This section seeks the biaxial strain in the (001) plane at which MnBr2 (R-3m) attains a density of 4.48 g/cm³, to within 0.01 g/cm³, using r2SCAN+rVV10 as implemented in the unnamed code. Calculations are available only at -0.8, 0, +0.8 and +1.6 %, so the answer can be given only in terms of these settings.

A first calculation at +1.6 % gives a value of 4.39 g/cm³.

It is established that stretching a crystal usually lowers its density. As the value found up to this point is too low, the search continued at +0.8 %, where the calculation gave 4.43 g/cm³.

From a straight line through the last two results, the target should be reached at about -0.20 %, and the run at the nearest available setting, 0 %, yields 4.48 g/cm³.

Since this agrees with the target of 4.48 g/cm³ within the tolerance, no further runs are needed.